At which share of In replaced by Al does In8Sb3As2P3 (Pm) reach a lattice parameter b of 8.297 Å, within 0.020 Å? We settle this with r2SCAN calculations done in VASP. The calculations can be done at 0, 12.5, 62.5, 87.5 and 100 % and at no other settings.

At 87.5 %, the starting point, the result is 8.239 Å. This is too low. A single run says nothing about which way the value moves, so we tried 62.5 % as well and got 8.359 Å. The search ends without a match. The target, 8.297 Å, falls between the results for the neighbouring settings 62.5 % and 87.5 %, and both lie outside the tolerance. We report 87.5 %, with 8.239 Å, as the closest. A linear interpolation suggests the target would be reached at about 75 %.